Our target is an ionisation energy of 9.10 eV for HfO2 (single layer), with a tolerance of 0.02 eV. The quantity to vary is the biaxial strain in its plane. Calculations are done with HSEsol in VASP 6.6.1. Before these calculations, all structures had been relaxed with PBE. Runs are possible only at the settings -1.2, 0, +1.2 and +2.4 %.

We begin at -1.2 %. The result is 9.23 eV.

The first setting lies at the end of the range. Its value is too high. So the search continues on the one side that is left, with +1.2 %. This gives 8.97 eV.

The linear estimate is 0.0 %. Of the available settings, 0 % is nearest. It yields 9.10 eV.

That is close enough to 9.10 eV. No further run is needed.